One by one, 14 films with (001) faces can be calculated with PBE0@PBE in GPAW. The question is which of them has an ionisation energy of 5.7 eV, within 0.1 eV. The structures themselves come from an earlier relaxation with PBE.

Each candidate's band gap has been calculated before. The values are as follows.

```
candidate	crystal structure	film	band gap (eV)
SrMoO4(001)	I4_1/a	9.1 Å	6.2
SnS2(001)	Fd-3m	7.9 Å	2.6
SrI2(001)	Pnma	8.5 Å	4.0
TaAlO4(001)	C2/m	18.6 Å	6.5
SiGe(001)	C2/m	10.2 Å, H-capped	2.5
TlBr(001)	rock salt	10.2 Å	4.2
RuTe2(001)	Pa-3	9.7 Å	1.7
K3BrCl2(001)	Immm	13.8 Å	6.2
NaLuO2(001)	I4_1/amd	7.5 Å	5.1
PbSe(001)	rock salt	12.4 Å	2.0
Ge3SO5(001)	–	11 Å, S at the surface	3.5
ZrSnO4(001)	I4_1/amd	3.4 Å	2.3
GeO2(001)	Pbcn	7.3 Å	4.5
BaSrS2(001)	–	12 Å, Ba at the surface	3.9
```

Among films with (001) faces, a larger band gap has mostly gone with a higher ionisation energy in earlier results, and the search uses this to pick candidates.

We begin with Ge3SO5(001). Its ionisation energy comes out as 8.2 eV. The result lies above the target. We move to a crystal with a smaller band gap, RuTe2(001) (1.7 eV), and get 5.7 eV. That matches the target of 5.7 eV within the tolerance, so the search ends with this crystal.